# Determination of the pressure at which GaInP2 (P3m1) attains a given volume per atom

The question to be answered is at which pressure the volume per atom of GaInP2 (P3m1) reaches 21.832 Å³, within 0.020 Å³. It is answered by calculations with LDA in CP2K. Calculations can be carried out at the following settings only: 0, 0.5, 1 and 1.5 GPa.

A first run is made at 0 GPa, and a value of 22.253 Å³ is obtained. It is known that pressure lowers the volume per atom. With the current value too high, the setting is therefore moved to 0.5 GPa, and 22.112 Å³ is obtained. From a linear estimate based on the last two results, the target should be reached near 1.49 GPa. The run is therefore made at 1.5 GPa, the closest setting available, and 21.843 Å³ is obtained. This value is accepted, as it lies within the tolerance of the target.